## TaNbTe2Se2 (single layer) and share of Se replaced by S: a step-by-step search for a wanted mean nearest-neighbour distance

This search asks which share of Se replaced by S gives TaNbTe2Se2 (single layer) a mean nearest-neighbour distance of 2.591 Å, with a tolerance of 0.004 Å. The answer comes from a series of calculations with PBE in GPAW. Only 0, 25, 50, 75 and 100 % are available as settings for the runs, and any answer must be chosen from among them.

To get started, we calculate at 100 % and obtain 2.572 Å. Since the first run sat at the edge of the available settings and its value was too low, all remaining candidates lie on one side. Of these, 50 % comes next, and it gives 2.589 Å. The result lies within the tolerance, which means the search is finished. Reaching 2.591 Å took two runs.